Tuning of ZnSiN2 (R3m) toward a target elastic constant C33 by means of the biaxial strain in the (0001) plane

The question addressed here is which biaxial strain in the (0001) plane yields an elastic constant C33 of 395.55 GPa for ZnSiN2 (R3m), within 3.00 GPa. It is answered by PBE+D3(BJ) calculations in Quantum ESPRESSO 7.5. The set of settings for which runs are possible is limited to -1.5, -0.75, 0, +0.75 and +1.5 %.

The search is started at 0 %, which yields 366.10 GPa. This value is too low. Since a single run does not show in which direction the setting must be changed, a second calculation is performed at −0.75 %, which gives 380.82 GPa. The straight line through the two latest values crosses the target at roughly −1.50 %. Accordingly, −1.5 % is chosen as the nearest available setting, and 396.02 GPa is obtained. The result therefore agrees with the target of 395.55 GPa within the tolerance, so no further runs were made. In total, three runs were required.

The runs are summarized below in chronological order.

| strain (%) | C33 (GPa) |
|---|---|
| 0 | 366.10 |
| −0.75 | 380.82 |
| −1.5 | 396.02 |